This workflow looks for the biaxial strain in the (010) plane that brings the maximum atomic spin moment of NbVW2S8 (Pmm2) to 0.90 μB, allowing a deviation of 0.02 μB, and answers the question with PBE+D3(BJ) calculations in VASP. Runs are possible only at the following settings: -1.6, -0.8, 0, +0.8 and +1.6 %.

Starting at 0 %, the workflow obtains 0.77 μB.

As the result is too low and the direction of change is not yet known, the workflow tries -1.6 % next and obtains 0.59 μB.

A straight line through the last two runs reaches the target at about +1.16 %. The nearest available setting is +0.8 %, which gives 0.84 μB.

From the last two points, a linear estimate places the target at roughly +1.38 %. The run at +1.6 %, the closest setting on offer, returns 0.89 μB.

The result is within the tolerance, so the workflow accepts it and stops the search.

The table below lists every run described above, in the order in which it was made.

| strain (%) | max. spin moment of an atom (μB) |
|---|---|
| 0 | 0.77 |
| -1.6 | 0.59 |
| 0.8 | 0.84 |
| 1.6 | 0.89 |